Calculations with r2SCAN, run in VASP, are used to locate the pressure at which the lattice parameter b of LaHfNO2 (Pmma) comes to 3.960 Å, with a tolerance of 0.004 Å. Calculations are available at 0, 3, 6, 9 and 12 GPa and at no other settings.

A first calculation is made at 6 GPa and returns 3.934 Å. With the current result too low, the next step follows from the fact that pressure usually shortens the lattice parameters. That step is 0 GPa, and its value is 3.973 Å.

A straight line through the last two runs reaches the target at about 2.0 GPa. The nearest available setting is 3 GPa, which gives 3.953 Å. Both 0 GPa and 3 GPa, adjacent in the list of settings, give results on opposite sides of the target of 3.960 Å, and neither is close enough. The nearer is 3 GPa, with 3.953 Å. Interpolating linearly between them gives about 1.9 GPa.